## Matching a required longitudinal speed of sound within crystals that contain selenium

Among 12 crystals that contain selenium, we look for one whose longitudinal speed of sound equals 2.981 km/s within 0.060 km/s. SIESTA calculates the longitudinal speed of sound at the PBE+D3 level for one candidate at a time.

The table below lists the mean nearest-neighbour distance of each candidate from earlier calculations.

| candidate | mean nearest-neighbour distance (Å) |
|---|---|
| Mg4TeSe3 (P-43m) | 2.62 |
| Zn2TeSe (P3m1) | 2.53 |
| ZnCu2GeSe4 (I-42m) | 2.41 |
| K2Ag2TeSe (P4mm) | 3.05 |
| ZnCdSeS (P3m1) | 2.44 |
| Ga2CdSe4 (I-4) | 2.49 |
| Cd2SeS (R3m) | 2.57 |
| Cd4TeSe3 (P-43m) | 2.67 |
| Zn4TeSe3 (P-43m) | 2.48 |
| Na2Ag2TeSe (P4mm) | 2.91 |
| MgSe (rock salt) | 2.75 |
| CdSe (wurtzite) | 2.65 |

For crystals that contain selenium, earlier results link a larger mean nearest-neighbour distance to a lower longitudinal speed of sound in most cases, and the search follows this trend. The first candidate is Mg4TeSe3, with a longitudinal speed of sound of 4.355 km/s. That is too high, so the next candidate has a larger mean nearest-neighbour distance: K2Ag2TeSe, at 3.05 Å. It gives 2.846 km/s. To raise the value, we pick a crystal with a smaller mean nearest-neighbour distance, Na2Ag2TeSe at 2.91 Å. It gives 3.308 km/s. After three runs, the search stops with no hit. The rule that guides it points to a mean nearest-neighbour distance from 2.91 Å to 3.05 Å, and the remaining candidates all lie outside that window. K2Ag2TeSe comes closest, with 2.846 km/s.